### Search over strain along [100] under uniaxial stress for the volume per atom of Zr3TiNb2N6 (Pm)

For Zr3TiNb2N6 (Pm), the strain along [100] under uniaxial stress giving a volume per atom of 11.343 Å³, within 0.008 Å³, was sought. The runs used PBE in VASP. Runs were available for 0, +1, +2 and +3 %, and only for these.

Starting at 0 %, the calculation returned 11.294 Å³.

+1 % was run next and gave 11.345 Å³. It lay on the side indicated by physics, since stretching a crystal usually gives it more volume and the value so far had been too low. Since this met the target within the tolerance, the search was complete after two runs.